The question addressed here is which pressure gives MgH2 (rutile) a lattice parameter c of 2.9732 Å, with a tolerance of 0.0060 Å. The answer is obtained from PBE calculations in ABINIT. The set of admissible settings is restricted to 0, 4, 8 and 16 GPa.

The search begins at 0 GPa, where the result is 3.0141 Å. The present value is too high. As pressure usually shortens the lattice parameters, the appropriate next setting is 8 GPa. The calculation at this setting gives 2.9389 Å.

On a linear estimate from the last two runs, the target lies near 4.4 GPa. The closest setting available is 4 GPa, and the result there is 2.9724 Å. As this lies within the tolerance, the search terminates here.

The table below lists each of the runs described above in the sequence in which they were carried out.

| pressure (GPa) | c (Å) |
|---|---|
| 0 | 3.0141 |
| 8 | 2.9389 |
| 4 | 2.9724 |